At which strain along [100] under uniaxial stress does Ti2TaVSi4 (Pmmm) reach a volume per atom of 14.672 Å³, within 0.005 Å³? This is answered with PET-OMat-S calculations in UPET 0.3.1. Only the settings -1.2, 0, +1.2 and +2.4 % are available for calculation.

A first calculation at -1.2 % gives 14.566 Å³.

The search has so far given a value that is too low. We used the fact that stretching a crystal usually gives it more volume to choose the next setting. That setting is 0 %. The result is 14.603 Å³.

A straight line through the last two runs reaches the target at about +2.2 %. The nearest available setting is +2.4 %, which gives 14.675 Å³.

This is within the tolerance. The search is complete.